This section determines the share of N replaced by As that brings the lattice parameter a of LaN (rock salt) to 5.73 Å within 0.05 Å. The calculations use PBE in VASP. The calculations cover only the settings 0, 25, 50, 75 and 100 %.

The search opens with a run at 50 %. It yields 5.82 Å.

The value exceeds the target, and one point alone gives no direction. We therefore run at 25 % and find 5.59 Å. No available setting meets the target of 5.73 Å. It lies between the results for the neighbouring settings 25 % and 50 %, but both miss the tolerance. The search reports 50 % as the closest, with 5.82 Å, and a linear interpolation places the target at about 40 %.